Finding the right electron affinity among films that contain selenium

We look for a crystal with an electron affinity of 4.25 eV, within 0.04 eV, among 12 films that contain selenium, calculating one candidate after another with PBEsol in GPAW 26.7.0. The structures used here come from an earlier relaxation with PBE, a different method from the one used for the values. The table that follows sets out the band gap for each candidate, taken from earlier calculations.

```
candidate	crystal structure	film	band gap (eV)
TlBiSe2(11-20)	R-3m	8.6 Å	1.11
Na3PSe4(100)	P-42_1c	11.1 Å	1.44
ZnHg2Se2S(010)	Cm	6.3 Å	1.08
ZnSe(10-10)	wurtzite	14.0 Å	1.50
ZrGeSeO3(001)	–	11 Å, Se at the surface	0.19
Cd2TeSe(110)	–	9 Å, Se at the surface	1.06
Cd2SeS(11-20)	R-3m	7.9 Å	0.21
Cd3Te2Se(10-10)	–	12 Å, Se at the surface	1.08
MgCd2Te2Se(11-20)	P3m1	9.1 Å	1.51
MgCdSe2(11-20)	P3m1	4.3 Å	2.55
InCuSe2(110)	I-42d	4.2 Å	1.21
Cd2Hg2SeS3(11-20)	P3m1	10.7 Å	1.20
```

The choice is guided by what earlier results show for films that contain selenium: those with a larger band gap mostly have a smaller electron affinity.

For Cd2TeSe(110), the first crystal calculated, the electron affinity is 4.46 eV. Since the value is above the target, a crystal with a larger band gap comes next. ZnSe(10-10), whose band gap is 1.50 eV, yields 4.26 eV. That settles it: this is the crystal that meets the target of 4.25 eV.